We run VASP with PBE on HfTiCN (P4/mmm) and change the biaxial strain in the (001) plane until the Fermi velocity lands on 6.381 ×10⁵ m/s, within 0.008 ×10⁵ m/s. Here the calculations cover -1, 0, +1 and +2 % and no other settings.

We start at +2 % and get 6.280 ×10⁵ m/s. Starting at an end of the range, we get a value that is too low. That leaves one direction to search in. +1 % comes next and gives 6.331 ×10⁵ m/s. We take a linear estimate through the last two runs: about 0.0 %. The nearest available setting, 0 %, gives 6.383 ×10⁵ m/s. That falls inside the tolerance around the target, and we are done after three runs.